Calculations with RPBE in SIESTA 5.4.2 are used to identify, among 12 crystals of space group Fm-3m that contain oxygen, a crystal with a lattice parameter a of 8.1459 Å, within 0.0200 Å. Candidates are taken one at a time. For each candidate, the mean atomic mass is known in advance. The values are:

```
candidate  mean atomic mass (u)
Ba2SnPbO6                    70
Ba2YNbO6                     55
Ba2ZrHfO6                    64
Ba2LaNbO6                    60
Ba2LaPO6                     54
Ba2TiSnO6                    54
Ba2ScNbO6                    51
Ba2ZrSnO6                    58
Ba2TaAlO6                    58
Ba2NbAlO6                    49
K2NbSbO6                     39
Ba2HfTiO6                    60
```

In selecting candidates, use was made of the observation that crystals of space group Fm-3m that contain oxygen with a higher mean atomic mass mostly have a larger lattice parameter a, according to earlier results.

Ba2LaNbO6 is calculated first and gives 8.8278 Å. The value exceeds the target. The next candidate therefore has a lower mean atomic mass: K2NbSbO6, at 39 u, which gives 8.1432 Å. This crystal is therefore the one sought.